Which biaxial strain in the (001) plane gives the target in-plane stress for YScV2O8 (I-4)

I wanted to find the biaxial strain in the (001) plane at which YScV2O8 (I-4) had an in-plane stress of 4.32 GPa, to within 0.40 GPa, and ran PBEsol calculations in the unnamed code to find it. Only the settings -1.5, -0.75, +0.75 and +1.5 % were available for runs, so I could not check anything in between.

Starting at −0.75 %, I got −2.33 GPa.

The result so far was too low, and more stretching needs more tensile stress. That pointed to +0.75 % as the next setting, which gave 2.18 GPa.

From a linear estimate based on the last two runs, the target lay at about +1.46 %. I used +1.5 %, the nearest setting available, and got 4.19 GPa.

That matched the target of 4.32 GPa within the tolerance, so I stopped.